Goal: a lattice parameter a of 5.4881 Å ± 0.0030 Å for CdS (rock salt), by varying the share of Cd replaced by Hg. Calculations: r2SCAN+rVV10, VASP. The available settings are 0, 25, 50, 75 and 100 %, and no others.

First, at 0 %, the result is 5.4408 Å. With the extreme setting the value is too low, which leaves settings on one side only. 50 % comes next and gives 5.4749 Å.

Drawing a straight line through the last two results gives roughly 69 %. The closest setting, 75 %, yields 5.4898 Å. This matches 5.4881 Å within the tolerance. The search ends after three runs.